## Determination of the shear strain between [100] and [010] that yields a prescribed minimum direct gap in Y3Sc2InN6 (Pm)

The shear strain between [100] and [010] at which the minimum direct gap of Y3Sc2InN6 (Pm) reaches 0.48 eV, within 0.01 eV, is sought here by calculations with PBEsol in VASP. The settings considered here are restricted to 0, +1.8, +3.6 and +5.4 %.

At 0 %, a value of 0.50 eV is obtained.

The first calculation used the setting at one end of the range and gave a value above the target. The search was accordingly restricted to the remaining side, where +3.6 % yielded 0.45 eV.

A linear estimate from the last two runs places the target near +1.4 %. The closest setting available is +1.8 %, and it yields 0.48 eV.

This lies within the tolerance, and the search was concluded after three runs.